Selecting from crystals that contain titanium on the basis of transverse speed of sound

Among 16 crystals that contain titanium, the aim is to find one with a transverse speed of sound of 4.06 km/s, within 0.10 km/s, by calculating the transverse speed of sound with MACE-MPA-0 in MACE for one candidate after another.

The following table gives the known mean atomic mass of each candidate.

```
candidate       structure  mean atomic mass (u)
ZrTiGe              P-62m                    71
HfTiSiGeO8          I-4m2                    38
Ti2NbRu3           P4/mmm                    82
TiTa2NbV2C4            Pm                    65
Hf4TiSiGeSnO16       Pmmm                    52
TiTaV2O8               Pm                    38
TiSn3Te4S4           C2/m                    87
TiTaSi2              Pmm2                    71
TiTaTe2Se2             Pm                   107
Ti2Ta2AlRu5          Amm2                    99
Ti3MoN2              Imm2                    45
MgTiO3               C2/m                    24
TiTaNbC3             P3m1                    60
Ti5Al6Rh           P4/mmm                    42
Sc2TiSnO7              Cm                    33
Ti2NiS4              C2/m                    40
```

For crystals that contain titanium, earlier results indicate that the transverse speed of sound is mostly lower where the mean atomic mass is higher. The search uses this as a guide.

For Ti2Ta2AlRu5, the first candidate, the result is 2.92 km/s. That is too low, so a crystal with a lower mean atomic mass comes next: TiTa2NbV2C4, whose mean atomic mass is 65 u. It gives 3.47 km/s. On a straight line through the two latest results, the target lies near a mean atomic mass of 29 u. Among the remaining candidates, Sc2TiSnO7 (33 u) is closest and yields 3.39 km/s. Against expectation, Sc2TiSnO7 led away from the target, so factors besides the mean atomic mass matter. The search continues nonetheless. Next, because the value is too low, comes MgTiO3, whose mean atomic mass of 24 u is lower. Its result is 4.09 km/s. Since this is within the tolerance of the target value, this crystal is the one that was looked for, found after four runs.